# Setting the thickness of a film with (001) faces to hit a target mean nearest-neighbour distance for Al2O3 (C2/m)

The question was which thickness of a film with (001) faces brings the mean nearest-neighbour distance of Al2O3 (C2/m) to 1.7840 Å, give or take 0.0010 Å. I answered it with PBE runs in the unnamed code. Keep in mind that the settings are limited to 5.5, 11, 16.5 and 22 Å.

The first run, at 22 Å, gave 1.7890 Å.

My first run was at an end of the range. The value came out too high. That leaves settings on one side only, so I moved to 16.5 Å. It gives 1.7844 Å. This lies within the tolerance of the target. The search took two runs.